The mean nearest-neighbour distance of MoSe2 (P6_3/mmc) as a function of biaxial strain in the (0001) plane

We look for the biaxial strain in the (0001) plane at which the mean nearest-neighbour distance of MoSe2 (P6_3/mmc) reaches 2.517 Å, within 0.001 Å, using LDA in GPAW. The available settings are -2.4, -1.2, 0, +1.2 and +2.4 %, and runs are limited to these.

First, at 0 %: 2.501 Å.

Next comes +1.2 %, chosen because stretching a crystal usually moves its atoms apart and the value so far is too low. This run gives 2.509 Å.

Drawing a straight line through the last two points puts the target near +2.4 %. We run the closest available setting, +2.4 %, and get 2.517 Å.

This lies within the tolerance of the target, so the search ends after three runs.